**Finding the pressure that gives ScAlGa2N4 (P3m1) the wanted density**

For ScAlGa2N4 (P3m1), I want to know at which pressure the density equals 5.0 g/cm³ to within 0.1 g/cm³. I run GPAW 26.7.0 with WC at a series of settings to find out. I have set up calculations at 0, 4, 8 and 16 GPa only. Settings between these values are not possible.

At 0 GPa I get 4.6 g/cm³. The value so far was too low. Since pressure raises the density, I moved to 4 GPa, on the side this points to, and obtained 4.7 g/cm³. Drawing a straight line through the last two results, I estimate the target at roughly 16.0 GPa. I ran the closest available setting, 16 GPa, and got 5.0 g/cm³. With that, the target of 5.0 g/cm³ is met within the tolerance, after three runs in total.